# The mean nearest-neighbour distance of PtTe2 (CdI2 type) as a function of thickness of a film with (10-10) faces

Goal: a mean nearest-neighbour distance of 2.652 Å for PtTe2 (CdI2 type), within 0.002 Å, by choice of thickness of a film with (10-10) faces. The runs are done with PBEsol in VASP 6.6.1. The calculations can be set up for the following settings and no others: 3.5, 7, 10.5 and 14 Å.

The first run, at 10.5 Å, gives 2.644 Å.
This is too low, and one run does not show which way to go. A second run at 14 Å gives 2.653 Å.
The value is close enough to the target, so the search ends after two runs.